## Steering the volume per atom of Zn2Cd5Se6S (R3m) with the biaxial strain in the (10-10) plane

The goal is to find the biaxial strain in the (10-10) plane at which the volume per atom of Zn2Cd5Se6S (R3m) comes to 26.14 Å³, give or take 0.07 Å³. The tool for this is PBEsol, run in the unnamed code. The calculations could be run only at 0, +1.5, +3 and +4.5 %.

The search begins at +1.5 %, which gives 26.29 Å³.

The value stands too high at this point. Because stretching a crystal usually gives it more volume, the right move is clear. The search goes to 0 %. There it finds 25.92 Å³. Here the search comes up empty. The target of 26.14 Å³ falls between the results of the neighbouring settings 0 % and +1.5 %. Neither one is close enough. +1.5 % comes nearest, with 26.29 Å³. Interpolating in a straight line suggests the target would be reached at about +0.9 %.